## Biaxial strain in the (001) plane as a means of fixing the minimum direct gap of GaB2PN2 (I-4m2)

For GaB2PN2 (I-4m2), the biaxial strain in the (001) plane is sought that gives a minimum direct gap of 0.864 eV, with a tolerance of 0.007 eV. All runs use PBEsol in Quantum ESPRESSO. Calculations can be carried out at the following settings only: 0, +1.2, +2.4 and +3.6 %.

The first run is made at 0 % and gives 0.808 eV. Since the result at the extreme setting was already too low, the search continues on the one remaining side with +2.4 %, which gives 0.879 eV. Between 0 % and +2.4 % the result passes the target. The intermediate setting +1.2 % gives 0.844 eV. The target of 0.864 eV falls between the results for +1.2 % and +2.4 %, which are neighbouring settings, and no available setting lies between them. Both results miss the tolerance. The better of the two is +2.4 %, with 0.879 eV, and a straight-line estimate puts the target at about +1.9 %.